The aim was to find which of 10 films that contain molybdenum has a surface energy of 3.603 J/m², within 0.080 J/m². Candidates were calculated one after another using PBE in Quantum ESPRESSO.

The following table reports, for each candidate, the mean nearest-neighbour distance obtained in earlier calculations.

```
candidate     crystal structure    film  mean nearest-neighbour distance (Å)
SrMoO4(001)              I4_1/a   6.1 Å                                1.904
PtMo(100)                  Pmma  11.2 Å                                2.697
W2MoSi6(001)               C222  13.3 Å                                2.511
MoP2(010)                Cmc2_1   5.6 Å                                2.294
MoGe2(101)               I4/mmm   6.2 Å                                2.650
MoSi2C3(010)               Imm2   9.7 Å                                1.849
WMo(110)              CsCl type  13.5 Å                                2.695
NiMoSi(110)        half-Heusler   4.0 Å                                2.350
MoP4(001)                  C2/c   5.5 Å                                2.227
W2Mo(100)                  C2/m  19.1 Å                                2.709
```

The search is guided by a trend seen in earlier results for films that contain molybdenum. In these, a larger mean nearest-neighbour distance is mostly accompanied by a higher surface energy. For the first candidate, PtMo(100), the surface energy came out as 2.300 J/m². The last result fell short of the target. We therefore moved to a larger mean nearest-neighbour distance and calculated W2Mo(100) (2.709 Å), obtaining 3.640 J/m². It is therefore the crystal that was looked for. The search required two runs.